## Searching crystals that contain barium for a chosen bulk modulus

Using MACE-MPA-0+D3(BJ) in MACE, we will calculate the bulk modulus of 11 crystals that contain barium one by one until we find one at 136 GPa, allowing a deviation of 5 GPa.

Since the formation energy of each candidate was calculated earlier, we can list it right away:

| candidate | structure | formation energy (eV/atom) |
|---|---|---|
| Ba2SeSO6 | Pm | −2.293 |
| Ba2Ca2BiAsS | I4mm | −1.367 |
| BaSrHfTiO6 | Pmmm | −3.471 |
| Ba2TaAlO6 | Fm-3m | −3.238 |
| BaSr2Ti4PbO12 | P4/mmm | −3.154 |
| Ba2ZrHf3Sn2O12 | Cm | −3.147 |
| Ba4HfSnPb2O12 | I4/mmm | −2.483 |
| Ba2Zr3HfSn2O12 | Cm | −3.075 |
| Ba2TaBiO6 | C2/m | −2.775 |
| Ba2TiSnO6 | Fm-3m | −2.891 |
| BaCaTi2O6 | P4mm | −3.311 |

Earlier results for crystals that contain barium show that those with a higher formation energy mostly have a lower bulk modulus. We can use this to guide the choice. As a first try, Ba2TaAlO6 gives 170 GPa. The value lies above the target. A crystal with a higher formation energy is therefore next: Ba2TaBiO6, whose formation energy is −2.775 eV/atom. It gives 134 GPa. This crystal matches the target, which ends the search after two runs.